Goal: among 10 crystals that contain silicon, one with a refractive index at 589 nm of 3.256, within 0.090. I run r2SCAN in VASP 6.6.1 on the candidates one after the other. Earlier calculations give the following band gaps for the candidates:

| candidate | structure | band gap (eV) |
|---|---|---|
| W2Si | P-31m | 0.0 |
| SiO2 | P3_221 | 6.6 |
| IrSi | Pnma | 0.0 |
| CdCu2SiTe4 | Aem2 | 0.5 |
| Mo2Si | P-31m | 0.0 |
| SiN2 | Pa-3 | 5.8 |
| MgSiAs2 | I-42d | 1.5 |
| CdCu2SiTe4 | I-4 | 0.7 |
| Ca12Si3SnO4 | Im-3m | 0.2 |
| Ca12SiSn3O4 | Im-3m | 0.2 |

I go by a trend among crystals that contain silicon: a larger band gap usually comes with a lower refractive index at 589 nm.

First run: SiN2, with a refractive index at 589 nm of 2.284. Too low. I moved to CdCu2SiTe4 (I-4), whose band gap is smaller (0.7 eV), and got 3.249. Close enough to 3.256. This is the one.